**Step by step: reaching a chosen density of states near the Fermi level in Ca2CuO3 (Immm) by changing the thickness of a film with (100) faces**

Here we search for the thickness of a film with (100) faces that gives Ca2CuO3 (Immm) a density of states near the Fermi level of 0.236 states/eV per atom, with a tolerance of 0.005 states/eV per atom, by running r2SCAN calculations in the unnamed plane-wave code. Runs are available at 4.8, 6.5, 8.1 and 9.7 Å and at no other settings.

To begin, we try 9.7 Å. The result is 0.207 states/eV per atom.
The value from the first run, made at the end of the range, is too low. The remaining settings all lie on one side, so 6.5 Å comes next. It yields 0.248 states/eV per atom.
Since 6.5 Å and 9.7 Å bracket the target, the next run goes in between, at 8.1 Å. The result is 0.233 states/eV per atom.
This result is close enough to the target, so the search stops after three runs.

To close this part, the following table gathers all the runs in the order they were carried out.

```
thickness (Å)  DOS within 0.2 eV of the Fermi level (states/eV per atom)
9.7                                                                0.207
6.5                                                                0.248
8.1                                                                0.233
```